Finding the biaxial strain in the (0001) plane that gives MoSnSe2S2 (P-6m2) a chosen density

The task is to find the biaxial strain in the (0001) plane at which MoSnSe2S2 (P-6m2) has a density of 5.811 g/cm³, within 0.010 g/cm³, using LDA in SIESTA. The choice is limited to 0, +1, +2 and +3 %, since runs are possible only there.

The search starts at +3 %, which gives 5.655 g/cm³.

So far the result is too low, and stretching a crystal usually lowers its density. The search therefore continues with +1 %, giving 5.818 g/cm³.

The search therefore ends, since the result is within the tolerance.

Interpolating between the runs gives about +1.09 % for exactly 5.811 g/cm³.